Among 10 crystals that contain vanadium, we seek one with a Fermi velocity of 2.509 ×10⁵ m/s (within 0.050 ×10⁵ m/s). Candidates are calculated singly, with PBE in GPAW, until one meets this. The table below lists the volume per atom of each candidate, taken from earlier calculations.

| candidate | structure | volume per atom (Å³) |
|---|---|---|
| VWC2 | Pmm2 | 9.96 |
| TiVSi2 | R-3m | 15.56 |
| V2PN | R-3m | 11.24 |
| VMoP2 | Imm2 | 14.00 |
| VMnSb2 | P-3m1 | 20.20 |
| TiVC2 | R-3m | 9.58 |
| TiVGe2 | R-3m | 16.63 |
| TaVMo | P3m1 | 15.87 |
| VNiAs | half-Heusler | 14.84 |
| VC | P6_3/mmc | 10.63 |

Within crystals that contain vanadium, earlier calculations suggest that a larger volume per atom usually comes with a lower Fermi velocity. That tendency guides which candidate is tried next.

First, VC is calculated, giving 3.631 ×10⁵ m/s.

Since the value exceeds the target, the next candidate should have a larger volume per atom. This is TiVSi2, at 15.56 Å³, which yields 2.713 ×10⁵ m/s.

Assuming a straight line through the last two results gives an estimated volume per atom of 16.66 Å³. Of the candidates still open, TiVGe2, with 16.63 Å³, is closest. It gives 2.472 ×10⁵ m/s.

Since this agrees with 2.509 ×10⁵ m/s, the crystal sought has been found, after three runs.